Search for a target formation energy among crystals of space group Pmc2_1 that contain tin

The aim is a crystal among 8 crystals of space group Pmc2_1 that contain tin whose formation energy is −0.332 eV/atom, within 0.050 eV/atom. The formation energy is obtained with PBE in the unnamed code for one candidate after another. The following values of volume per atom come from earlier calculations on the candidates.

| candidate | volume per atom (Å³) |
|---|---|
| InAgSnO4 | 13.8 |
| InCuSnO4 | 13.1 |
| NaInSnO4 | 13.1 |
| Pt2SiSn | 18.1 |
| MgZnSnO4 | 11.9 |
| InAuSnO4 | 13.8 |
| LiInSnO4 | 12.5 |
| NiPdSn2 | 18.6 |

Earlier results for crystals of space group Pmc2_1 that contain tin show that those with a larger volume per atom mostly have a higher formation energy. This trend guided the choice of candidates.

1. MgZnSnO4 comes first and gives a formation energy of −1.834 eV/atom.
2. With the value too low, the next candidate is NiPdSn2, with a larger volume per atom (18.6 Å³). It yields −0.346 eV/atom.

The search ends with this crystal, which meets the target of −0.332 eV/atom after two runs.